Which of 10 crystals that contain titanium has a maximum atomic spin moment of 1.0 μB, within 0.1 μB? To find out, the maximum atomic spin moment is calculated with LDA in VASP for one candidate at a time. The crystal structures used here had been relaxed beforehand with PBE.

The following table gives the density of states near the Fermi level for each candidate. All values come from earlier calculations.

```json
[
  {"candidate": "TiMnPb2O6", "structure": "P4/mmm", "DOS within 0.2 eV of the Fermi level (states/eV per atom)": 0.176},
  {"candidate": "TiTaCo6", "structure": "P4/mmm", "DOS within 0.2 eV of the Fermi level (states/eV per atom)": 1.297},
  {"candidate": "HfTi2VN4", "structure": "P2/m", "DOS within 0.2 eV of the Fermi level (states/eV per atom)": 0.529},
  {"candidate": "ZrTi2TaVN5", "structure": "Imm2", "DOS within 0.2 eV of the Fermi level (states/eV per atom)": 0.578},
  {"candidate": "TiTaO4", "structure": "Cmmm", "DOS within 0.2 eV of the Fermi level (states/eV per atom)": 0.658},
  {"candidate": "TiFe2Mo", "structure": "P4/mmm", "DOS within 0.2 eV of the Fermi level (states/eV per atom)": 1.009},
  {"candidate": "TiNbO4", "structure": "I-4m2", "DOS within 0.2 eV of the Fermi level (states/eV per atom)": 0.677},
  {"candidate": "TiCrSe3", "structure": "R3c", "DOS within 0.2 eV of the Fermi level (states/eV per atom)": 0.634},
  {"candidate": "TiNbCo4", "structure": "F-43m", "DOS within 0.2 eV of the Fermi level (states/eV per atom)": 1.599},
  {"candidate": "TiCrS3", "structure": "R3c", "DOS within 0.2 eV of the Fermi level (states/eV per atom)": 0.427}
]
```

For crystals that contain titanium, earlier results indicate that the maximum atomic spin moment is mostly smaller where the density of states near the Fermi level is higher. The choice of candidates follows this trend.

Starting with TiCrS3, we obtain a maximum atomic spin moment of 2.1 μB.

This is too high, so the next candidate should have a higher density of states near the Fermi level. We take TiFe2Mo, with a density of states near the Fermi level of 1.009 states/eV per atom, and obtain 1.0 μB.

This crystal therefore meets the target of 1.0 μB within the tolerance, and the search ends after two runs.